Calculations with PBE in the unnamed plane-wave code were made to find at which biaxial strain in the (001) plane the band gap of ScAl2InO6 (P2_1/c) would come to 2.060 eV, with a tolerance of 0.010 eV. No settings other than -1, -0.5, 0, +0.5 and +1 % could be used for the runs.

The value obtained in the first run, at -0.5 %, was 2.001 eV. As the result lay below the target and the direction was not yet known, a second run was made at 0 %. This gave 1.938 eV. A linear estimate from the last two runs placed the target near -0.97 %. The run was made at the nearest available setting, -1 %, and gave 2.063 eV. The result was therefore close enough to the target of 2.060 eV, and no further runs were made.

The runs described above are listed in the table below in the order in which they were carried out.

```
strain (%)  band gap (eV)
-0.5                2.001
0                   1.938
-1                  2.063
```